Here we search for a minimum optical phonon frequency of 55.23 cm⁻¹, within 3.00 cm⁻¹, among 13 crystals that contain thallium. Candidates are calculated one at a time with PET-OMat-S in UPET.

We start from the bulk modulus of each candidate, which earlier calculations provide. The values are collected below.

```
candidate           bulk modulus (GPa)
Ti3V3Tl2C2 (P-4m2)               150.4
CsTlICl (P4mm)                     9.5
Tl2GeTe (I-42d)                   28.2
TlMo6Te8 (R-3)                    38.8
Al2TlP3 (I-4m2)                   68.8
TlAgTeS (P1)                      37.2
Ga3In2TlSb6 (Pmm2)                37.9
RbTl6Au4 (P-6m2)                  33.7
TlCo3N (Pm-3m)                   181.2
K2InTl (F-43m)                    13.3
Mn3Zn2Tl (P4/mmm)                 63.1
Tl2Te5 (I4/m)                     17.5
LuMgIn3Tl3 (P-4m2)                39.3
```

We pick candidates with one trend in mind. In earlier results for crystals that contain thallium, a higher bulk modulus mostly came with a higher minimum optical phonon frequency. We start with Al2TlP3. Its minimum optical phonon frequency is 65.68 cm⁻¹. The value is too high, so we choose Mn3Zn2Tl, which has a lower bulk modulus of 63.1 GPa. The calculation gives 56.52 cm⁻¹. This lies within the tolerance of the target, so we have found our crystal.